This section describes a search for the biaxial strain in the (110) plane that brings the density of NiPtSi (half-Heusler) to 11.16 g/cm³, with a tolerance of 0.02 g/cm³. All runs use PBEsol in VASP. Runs are possible at the following settings only: -3, -1.5, 0, +1.5 and +3 %.

The initial setting is 0 %, for which the calculation gives 11.35 g/cm³.

Because stretching a crystal usually lowers its density and the current value is too high, +3 % is chosen for the next run. It yields 11.16 g/cm³.

With this result inside the tolerance, the search is complete after two runs.